The mean nearest-neighbour distance of Al4B3P7 (Cm) as a function of biaxial strain in the (001) plane

The aim here is to find the biaxial strain in the (001) plane that gives Al4B3P7 (Cm) a mean nearest-neighbour distance of 2.0931 Å, within 0.0005 Å. I ran the calculations with PET-OMAD-S+D3(BJ) in UPET. The available settings are -0.5, 0, +0.5 and +1 %. No runs are possible between or beyond these values.

At 0 %, the first run gave 2.0864 Å. The value so far is too low. Since stretching a crystal usually moves its atoms apart, I moved to +1 %, which gave 2.0933 Å. Since this lies within the tolerance, no further runs were needed. The search took two runs in total. By interpolating between the runs, I place the exact target of 2.0931 Å at about +0.971 %.